# Finding the pressure at which TaS2 (R3m) has the wanted density

We want to find the pressure at which the density of TaS2 (R3m) comes to 7.215 g/cm³, to within 0.010 g/cm³, using r2SCAN+rVV10 calculations in VASP. The available settings are 0, 0.5, 1 and 2 GPa, and any answer must come from this list.

At 1 GPa, the starting point, the result is 7.083 g/cm³.

Our current value was too low. Physics helps here: pressure raises the density. That fixes the side of the next setting, 2 GPa, and the run there gave 7.214 g/cm³.

That meets the target of 7.215 g/cm³ within the tolerance, which ends the search after two runs.